## Screening crystals of space group C2/c by volume per atom

Which of 12 crystals of space group C2/c has a volume per atom of 9.95 Å³, within 0.40 Å³? We calculate the volume per atom for one candidate at a time, using PBE in VASP 6.6.1. The table below gives the mean atomic mass of each candidate, which is known in advance.

| candidate | mean atomic mass (u) |
|---|---|
| K2GeO3 | 33.1 |
| Ca3In2N4 | 45.1 |
| Ca3Ga2N4 | 35.1 |
| Mg3Ga7Fe2 | 56.1 |
| Na2TaNbO6 | 41.6 |
| Ga2Ge2O7 | 36.1 |
| NiH2SO5 | 19.2 |
| VRh2As12 | 77.1 |
| Ca3Al2N4 | 25.6 |
| Fe4B3 | 36.5 |
| Si2GeO6 | 25.0 |
| BaCuAgO2 | 68.1 |

We can make use of earlier results for crystals of space group C2/c. In those, the mean atomic mass and the volume per atom mostly rise together, so a higher mean atomic mass points to a larger volume per atom.

We start the search with Ca3Al2N4 and obtain 13.55 Å³. That is too high, so next we pick a crystal with a lower mean atomic mass: NiH2SO5, at 19.2 u. It gives 9.85 Å³. That is close enough to 9.95 Å³, and the search ends with this crystal.